We search for the biaxial strain in the (0001) plane that brings the volume per atom of VN (wurtzite) to 10.777 Å³, within 0.009 Å³, using optB88-vdW calculations in VASP. Only the settings 0, +0.5, +1 and +1.5 % are accessible to the calculations.

Starting at 0 %, the result is 10.711 Å³. Because stretching a crystal usually gives it more volume, a value that is too low points to the next setting, +1 %. It gives 10.837 Å³. The last two runs, joined by a straight line, point to about +0.52 %. The nearest setting, +0.5 %, gives 10.775 Å³. With the target of 10.777 Å³ met within tolerance, no further run is needed. The search took three runs.